Task: among 14 crystals that contain antimony, find one with an effective electron mass of 0.61 mₑ ± 0.04 mₑ. Candidates are calculated one by one with PBEsol in VASP 6.6.1. Values of minimum direct gap for the candidates are known from earlier calculations and are given in the following table.

| candidate | structure | minimum direct gap (eV) |
|---|---|---|
| Li2NbSbO6 | P4/mmm | 2.010 |
| LiSbS3 | R3c | 0.688 |
| NaCaSb | P4/nmm | 1.301 |
| NaV4SbO12 | P-1 | 1.518 |
| PbSb2O6 | R3 | 1.460 |
| InCdSbS4 | I-4 | 1.427 |
| KHf2SbO6 | I-42m | 1.871 |
| Al4SbAs3 | Pmm2 | 0.776 |
| NbPb2SbO6 | Pmm2 | 1.067 |
| Al2SbAs | Pmn2_1 | 0.814 |
| B5Sb3As2 | Imm2 | 0.670 |
| Al5GaSb6 | Cm | 0.805 |
| Al3Ga3InSb7 | Cm | 0.456 |
| Al2GaIn2Sb5 | Imm2 | 0.314 |

In earlier results for crystals that contain antimony, the effective electron mass is mostly larger where the minimum direct gap is larger. This was taken as a guide for the search among crystals that contain antimony.

Al2GaIn2Sb5 is calculated first: 0.03 mₑ. Below target, hence a candidate with a larger minimum direct gap: B5Sb3As2 (minimum direct gap 0.670 eV) gives 0.30 mₑ. Linear estimate: minimum direct gap about 1.079 eV. The closest remaining candidate is NbPb2SbO6, at 1.067 eV. Result: 0.50 mₑ. The target corresponds, by a straight line through the two latest results, to a minimum direct gap of about 1.285 eV. NaCaSb is closest at 1.301 eV. It gives 0.45 mₑ. Contrary to expectation, NaCaSb lies further from the target. So the minimum direct gap alone does not decide the outcome, and the search goes on. To raise the value, InCdSbS4 is calculated (minimum direct gap 1.427 eV, larger): 0.59 mₑ. This matches the target within the tolerance, and the search ends with this crystal.